## Tuning the density of LaGdPd4 (F-43m) by biaxial strain in the (001) plane

Calculations with PBEsol, run in VASP, were set up to find the biaxial strain in the (001) plane at which the density of LaGdPd4 (F-43m) reached 10.61 g/cm³, give or take 0.01 g/cm³. Only a fixed set of settings was available for the simulations: -2, -1, 0, +1 and +2 %.

At +1 %, the starting point, the result was 10.53 g/cm³.

The value so far was too low. Since stretching a crystal usually lowers its density, the next run used 0 %, which gave 10.61 g/cm³. The value was within the tolerance of the target, which ended the search after two runs.